Which of 12 crystals of space group P2/m has a longitudinal speed of sound of 3.381 km/s, within 0.100 km/s? The longitudinal speed of sound is calculated for one candidate at a time with MACE-MPA-0 in MACE.

Earlier calculations give the following volumes per atom for the candidates.

| candidate | volume per atom (Å³) |
|---|---|
| Pb4TeSeSO | 28.3 |
| TaNbMo2 | 16.8 |
| LiZnGa2 | 16.0 |
| Y6ScGaN8 | 13.8 |
| SrTaZn4Sb4 | 23.0 |
| MnFeCoNi | 11.2 |
| Al2CuPt | 14.3 |
| HfTaC2 | 11.8 |
| Y4PClO4 | 17.1 |
| LiMgGa2 | 17.5 |
| NaLiCo2O4 | 9.2 |
| Cu2PdPtO4 | 11.5 |

For crystals of space group P2/m, earlier results indicate that the longitudinal speed of sound mostly falls as the volume per atom rises: a larger volume per atom usually means a lower longitudinal speed of sound. This informs the selection.

TaNbMo2 is taken first and gives 5.570 km/s.

The value is too high. SrTaZn4Sb4 is calculated next, because its volume per atom of 23.0 Å³ is larger. The result is 3.427 km/s.

It is thus the crystal sought, found after two runs.